The biaxial strain in the (001) plane at which SiO2 (rutile) reaches a desired minimum direct gap

To find where the minimum direct gap of SiO2 (rutile) comes to 8.113 eV, within 0.020 eV, we vary the biaxial strain in the (001) plane and calculate each setting with TASK in GPAW. The structures come from an earlier relaxation with PBEsol. We can compute the crystal only at -3, -2, -1 and 0 %.

We start at 0 % and obtain 7.914 eV. The search starts at an extreme setting, and the value there is too low. That leaves only one direction to go. Setting −2 % comes next and yields 8.293 eV.

A straight line through the last two runs reaches the target at about −1.1 %. The nearest available setting is −1 %, and it gives 8.102 eV. This one is within the tolerance, and the search finishes.